Tuning the minimum direct gap of Cd4TeSe2S (Pm) by strain along [010] under uniaxial stress

We looked for the strain along [010] under uniaxial stress at which the minimum direct gap of Cd4TeSe2S (Pm) comes to 0.20 eV, allowing a tolerance of 0.01 eV. Each run used PBE in CP2K. Bear in mind that we can only look at -1.5, -0.75, 0, +0.75 and +1.5 %, since those are the settings for which runs can be done here.

Starting from 0 %, the first result is 0.24 eV. That is too high, and one run alone does not show which way to move, so a second run was made at -1.5 %. It gives 0.17 eV. A straight line through the last two runs reaches the target at about -0.86 %. The nearest available setting is -0.75 %, which gives 0.20 eV. This is within the tolerance of the target, so the search stops here after three runs.